Finding the strain along [111] under uniaxial stress at which TiN (rock salt) reaches a wanted density

We look for the strain along [111] under uniaxial stress at which TiN (rock salt) has a density of 5.39 g/cm³ (to within 0.01 g/cm³), using r2SCAN in the unnamed plane-wave code. Runs can be performed at -2, -1, 0, +1 and +2 %, but not at any intermediate setting.

A first run at 0 % gives 5.42 g/cm³. Given that stretching a crystal usually lowers its density, we step from a result that is too high to +2 %. There we find 5.36 g/cm³.

The last two runs suggest, on a straight line, a setting of about +1.0 %. We use +1 % and get 5.39 g/cm³. This lies within the tolerance, which completes the search.